**Finding the pressure at which Zn2SeS (R3m) reaches a target volume per atom**

For Zn2SeS (R3m), which pressure brings the volume per atom to 20.890 Å³, within 0.040 Å³? We calculate it with PBE, using SIESTA 5.4.2. The settings we can actually compute are 0, 1, 2 and 3 GPa, and no others.

The first run, at 2 GPa, gives 21.136 Å³.

The value so far is too high. Since pressure lowers the volume per atom, the next setting to try is 3 GPa, and it gives 20.897 Å³.

This is close enough to 20.890 Å³, within the tolerance. The search ends after two runs.